### Adjusting share of Sn replaced by Hf to reach a target lattice parameter a in SiGeSn2O8 (I-4)

This search looks for the share of Sn replaced by Hf that brings the lattice parameter a of SiGeSn2O8 (I-4) to 4.7572 Å within 0.0009 Å. All runs use PBEsol in VASP. The available settings are 0, 25, 50, 75 and 100 %, and runs at settings in between are not possible.

The search begins at 100 %, which gives 4.7789 Å. Starting from an end setting gave a result that is too high. The search therefore proceeds in the one direction left open, to 75 %, where the result is 4.7704 Å. The linear estimate through the last two points is about 36 %. At 25 %, the nearest setting available, the result is 4.7594 Å. The last change moved toward the target without reaching it, and 0 %, further on, gives 4.7571 Å. The search is complete after four runs, since the value meets the tolerance. Exactly 4.7572 Å would correspond to about 1.1 %, interpolated between the runs.